Tuning the lattice parameter a of Li2TiCoO4 (C2/m) by share of Li replaced by Ni

The aim here is to find the share of Li replaced by Ni at which the lattice parameter a of Li2TiCoO4 (C2/m) reaches 9.901 Å, within 0.004 Å. The calculations use PBE in the unnamed plane-wave code. Calculations were possible only at 0, 8.33, 12.5 and 25 %.

We start at 12.5 %, which gives 9.940 Å. Since the value is too high and one run leaves the direction open, we add a run at 8.33 %, giving 9.916 Å. We are closer, but not there yet, so we continue in the same direction to 0 %, which gives 9.898 Å. Since the result now agrees with the target within the tolerance, no further runs are needed. Between the runs, an interpolation gives about 1.39 % for exactly 9.901 Å.